Finding the pressure that gives Zr2HfO6 (P-3m1) a chosen band gap

At what pressure does the band gap of Zr2HfO6 (P-3m1) reach 4.02 eV, to within 0.01 eV? We answer this with calculations using r2SCAN in VASP 6.6.1. We did not relax the structures with the same method: that step had already been done with PBE. The choice is restricted to 0, 2.5, 5, 7.5 and 10 GPa, since these are the only settings at which a run can be made.

At 7.5 GPa, the starting point, the result is 3.99 eV. This is too low, and a single run does not tell us which way to go. A second run at 5 GPa gives 3.97 eV. By a straight-line estimate from the two latest runs, we need about 11.2 GPa. The closest setting is 10 GPa, which gives 4.02 eV. This is within the tolerance, and the search ends here after three runs.